Strain along [111] under uniaxial stress required for a target transverse strain in Sn (diamond)

The question was at which strain along [111] under uniaxial stress the transverse strain of Sn (diamond) reached 0.56 %, within 0.05 %. It was answered with PBEsol calculations in the unnamed code. Runs were available for -2, -1, +1 and +2 %, and only for these.

The search began at +1 %, which gave −0.27 %. The value so far was too low. Because a crystal that is stretched in one direction usually shrinks across it, the next run used −1 %, which gave 0.27 %. From the last two runs, a linear estimate placed the target near −2.1 %. Since −2 % was the closest available setting, it was used, giving 0.53 %. With this the target of 0.56 % was met within the tolerance, and the search stopped.